### Finding the biaxial strain in the (0001) plane that gives ScGe2SbTe5 (P3m1) a chosen in-plane stress

What biaxial strain in the (0001) plane brings the in-plane stress of ScGe2SbTe5 (P3m1) to -1.32 GPa? We accept anything within 0.10 GPa and find it with rev-vdW-DF2 calculations in VASP 6.6.1. The list of possible settings is short: -1.5, -0.75, +0.75 and +1.5 %. Nothing outside that list can be run.

At -0.75 %, our first calculation comes out at -0.63 GPa. Here the physics tells us where to go: more stretching needs more tensile stress. Our value is too high, so we step to -1.5 % and get -1.30 GPa. This result is close enough to the target of -1.32 GPa, which ends the search.